**Reaching a target lattice parameter b in ZnCd3Se4 (Pmm2) by varying the share of Se replaced by S**

The question: at which share of Se replaced by S does the lattice parameter b of ZnCd3Se4 (Pmm2) reach 8.2363 Å, within 0.0200 Å? Calculations with PBE in VASP answer it. Runs are available only at 0, 25, 50, 75 and 100 %.

First run: at 0 %, the result is 8.6119 Å. The search starts at the edge of the range of settings. That first value is already too high. So every remaining candidate lies on one side. Next comes 25 %. The result is 8.5036 Å. A linear estimate from the last two runs points to about 87 %. The closest setting we can use is 75 %. The result there is 8.2792 Å. The last step helped but fell short. Going on to 100 % gives 8.2254 Å. The target was 8.2363 Å. This result lies within the tolerance, so we stop after four runs.